The goal is to find the biaxial strain in the (0001) plane at which the density for MoSe2 (R3m) comes to 7.044 g/cm³, within 0.010 g/cm³. I ran PBE+D3(BJ) calculations in VASP at several settings. Only -1, 0, +1 and +2 % are available as settings for the runs, so intermediate values can't be checked directly.

At 0 %, the first calculation comes out at 7.135 g/cm³. As the value is too high and stretching a crystal usually lowers its density, the search shifts to +1 %. That run gave 7.038 g/cm³. That's within the tolerance, so the search is done. Between the calculated settings, interpolation puts exactly 7.044 g/cm³ at around +0.94 %.